Screening crystals of 5 elements by their maximum zone-centre phonon frequency without LO shift

The goal is a maximum zone-centre phonon frequency without LO shift of 772.11 cm⁻¹, within 20.00 cm⁻¹, found among 14 crystals of 5 elements. The maximum zone-centre phonon frequency without LO shift of each candidate is calculated in turn with PET-OMAD-S in UPET. We have the mean nearest-neighbour distance for all candidates from earlier calculations. They are listed here.

```
candidate     structure  mean nearest-neighbour distance (Å)
Cd2Hg2Te2SeS       Pmm2                                 2.65
CsNaYTlCl6        F-43m                                 2.83
CsRbPbI5Br         Imm2                                 3.15
Ag2HgSnSe3S          Cm                                 2.52
CsKScAgCl6        F-43m                                 2.72
BaMgWMoO8           I-4                                 1.90
Al2GaInBP5          R3m                                 2.27
ZnCuAgSnS4          I-4                                 2.32
CrWMoTeSe12          P4                                 2.33
Na2MgSnSe3S          Cm                                 2.55
BaSr2TiCrO8         R3m                                 1.89
Sc4Cu2AsPSe4       C222                                 2.48
Rb2Hf2Au2PN3       Fmm2                                 2.21
CuAgHgSnS4          I-4                                 2.35
```

The choice is guided by earlier results for crystals of 5 elements. There, crystals with a larger mean nearest-neighbour distance mostly had a lower maximum zone-centre phonon frequency without LO shift.

The search opens with Na2MgSnSe3S, whose maximum zone-centre phonon frequency without LO shift is 322.94 cm⁻¹.

The last result sits below the target. Next comes BaSr2TiCrO8, with its smaller mean nearest-neighbour distance of 1.89 Å, and it gives 955.43 cm⁻¹.

The linear estimate is a mean nearest-neighbour distance of about 2.08 Å. Rb2Hf2Au2PN3, whose mean nearest-neighbour distance is 2.21 Å, comes nearest and gives 784.85 cm⁻¹.

This crystal meets the target, and we stop.